At which pressure does the density of Pb6Se5S (C2/m) come to 7.832 g/cm³, to within 0.030 g/cm³? Calculations with PBE in GPAW 26.7.0 are used to answer this. Calculations are available only at the following settings: 0, 1, 2 and 4 GPa.

The search begins at 4 GPa, where the result is 8.432 g/cm³. So far the result is too high. It is known that pressure raises the density. The search therefore moves to 2 GPa, which yields 8.159 g/cm³. From the last two runs, a linear estimate puts the target at about -0.4 GPa. Of the settings available, 0 GPa lies closest, and there the result is 7.852 g/cm³. With this result inside the tolerance, the search is complete after three runs.